## Minimum optical phonon frequency across crystals of space group I4_1md: progress toward a match

The question for this part of the work was which of 10 crystals of space group I4_1md reaches a minimum optical phonon frequency of 39.95 cm⁻¹, within 5.00 cm⁻¹. We answered it with r2SCAN calculations in the unnamed code, one candidate after another.

Previous calculations provide the volume per atom for all candidates, which are summarised in the table that follows.

| candidate | volume per atom (Å³) |
|---|---|
| NbAs | 17.586 |
| TiNbCN | 10.444 |
| In2S3 | 30.807 |
| TiMoC | 12.901 |
| In2Se3 | 34.426 |
| WMoC | 12.296 |
| Ga2Se3 | 28.159 |
| Al2Se3 | 27.857 |
| TiWN | 11.889 |
| TiSnO4 | 11.269 |

Since earlier work on crystals of space group I4_1md found that a larger volume per atom usually accompanies a lower minimum optical phonon frequency, the candidates were chosen with this in mind. A first calculation, for TiNbCN, yielded a minimum optical phonon frequency of 193.34 cm⁻¹. With the value above the target, we moved to In2Se3, whose volume per atom of 34.426 Å³ is larger, and found 34.52 cm⁻¹. From a linear estimate based on the last two results we expected the target near a volume per atom of 33.606 Å³, so we took In2S3, the closest remaining candidate at 30.807 Å³, and obtained 38.17 cm⁻¹. With this result the sought crystal had been found, and no further candidates were examined.